## Searching among crystals that contain bismuth for a chosen mean nearest-neighbour distance

Calculations with r2SCAN in GPAW 26.7.0 are made one candidate at a time, to find which of 10 crystals that contain bismuth has a mean nearest-neighbour distance of 2.0858 Å, within 0.0300 Å. Already on hand for all candidates is the mean atomic mass, given below.

\begin{tabular}{lrr}
\hline
candidate & structure & mean atomic mass (u) \\
\hline
AlGaInBiSb4 & I-4 & 113.44 \\
NaBi3 & Cu3Au type & 162.48 \\
YBi & rock salt & 148.94 \\
NaTi2BiO6 & P4/mmm & 42.37 \\
In2Bi & antifluorite & 146.21 \\
CeCuBi & half-Heusler & 137.55 \\
K2AgBiCl6 & Fm-3m & 60.77 \\
Cu5AuSn4Bi2 & Cm & 117.29 \\
TiCoBi & half-Heusler & 105.26 \\
NbBiTe4 & Imma & 135.38 \\
\hline
\end{tabular}

Previous results offer a hint for crystals that contain bismuth: where the mean atomic mass is higher, the mean nearest-neighbour distance is mostly larger too.

The first candidate is NaBi3, and its mean nearest-neighbour distance comes out as 3.4886 Å. Too high, then. Next is NaTi2BiO6, whose mean atomic mass of 42.37 u is lower, and it yields 2.0810 Å. This crystal fits, and the search ends here.